At which biaxial strain in the (100) plane does the strain normal to the plane of AlCu6Ge (Pmm2) reach 1.43 %, within 0.10 %? This is answered with r2SCAN calculations in the unnamed plane-wave code. Calculations can be carried out only at the following settings: -2, -1, +1 and +2 %.

The search starts at -1 %, which gives 0.72 %. So far the result is too low, and a crystal that is stretched in a plane usually gets thinner across it. This points to -2 % as the next setting, which yields 1.43 %. Here the result falls within the tolerance, which concludes the search.